The search covers 13 crystals that contain titanium, looking for one with an elastic constant C12 of 153.75 GPa, within 7.00 GPa. Each candidate is calculated separately with MACE-MPA-0 in MACE 0.3.16. The following table lists the volume per atom of the candidates, known from earlier calculations.

\begin{tabular}{lr}
\hline
candidate & volume per atom (Å³) \\
\hline
TiNb2N3 (P-3m1) & 10.45 \\
Ti4Nb2CN5 (P-3m1) & 10.04 \\
ZrTiGe (I4/mmm) & 18.47 \\
HfTiN2O (I4mm) & 15.93 \\
BaTiNi2Sb2 (R3m) & 23.04 \\
TiTaIr4 (F-43m) & 15.97 \\
TiNb2CN2 (I4/mmm) & 10.66 \\
TiVGe2 (P4/mmm) & 16.20 \\
TiSnN2 (R-3m) & 12.93 \\
K2TiSb2S6 (P-3) & 26.70 \\
TiSiO4 (F-43m) & 20.87 \\
TiAlCu (I4mm) & 14.39 \\
Ti2AgSbO6 (R3) & 14.34 \\
\hline
\end{tabular}

Among crystals that contain titanium, a larger volume per atom has mostly gone with a lower elastic constant C12 in earlier results, and the search uses this to pick candidates.

First up is BaTiNi2Sb2, which gives 46.48 GPa. The value is below the target, so the next choice is TiTaIr4, with a smaller volume per atom of 15.97 Å³, and it gives 224.25 GPa. A straight line through the last two results puts the target at a volume per atom of about 18.77 Å³. Of the crystals left, ZrTiGe comes nearest, at 18.47 Å³, and gives 89.53 GPa. The last two results, taken along a straight line, suggest a volume per atom of about 17.28 Å³. Among the remaining candidates, TiVGe2 with 16.20 Å³ lies closest. Its result is 157.23 GPa. The value lies within the tolerance, which makes this crystal the answer to the search.